## The biaxial strain in the (001) plane at which NbP (I4_1md) reaches a given volume per atom

The question here is what biaxial strain in the (001) plane brings the volume per atom of NbP (I4_1md) to 15.804 Å³, within 0.020 Å³. Runs with PBE in VASP are used to find it. The settings covered by the runs are -3, -2, -1 and 0 %. No other settings can be checked with this data.

At 0 %, the first calculation gives 15.969 Å³. The value so far is too high. Since stretching a crystal usually gives it more volume, the next run uses -1 %, which gives 15.793 Å³. This is within the tolerance, and the search ends after two runs.